The question is which thickness of a film with (110) faces brings the density of states near the Fermi level of NbMo (CsCl type) to 1.187 states/eV per atom, within 0.020 states/eV per atom. Each run uses PBE in GPAW. Runs can be made at 6.8, 9.1, 11.4 and 13.7 Å and at no other settings.

Starting at 9.1 Å gives 0.891 states/eV per atom. This is below the target. To find the direction, a second run follows at 6.8 Å, giving 1.179 states/eV per atom. That is close enough to 1.187 states/eV per atom, within tolerance, so no further run is made.